Reaching a target density for SiO2 (C222_1) by varying the biaxial strain in the (010) plane

At which biaxial strain in the (010) plane does the density of SiO2 (C222_1) reach 2.019 g/cm³, within 0.004 g/cm³? We answer this with MACE-MPA-0 calculations in MACE. Runs are only possible at the following settings: 0, +0.8, +1.6 and +2.4 %.

We start at 0 %, which gives 2.104 g/cm³. It is well established that stretching a crystal usually lowers its density. With the current value too high, the sensible next choice is +1.6 %, and it yields 2.047 g/cm³. A linear estimate through the two most recent results points to about +2.39 %. At +2.4 %, the nearest setting available, we get 2.017 g/cm³. That is within the tolerance, so the search stops here.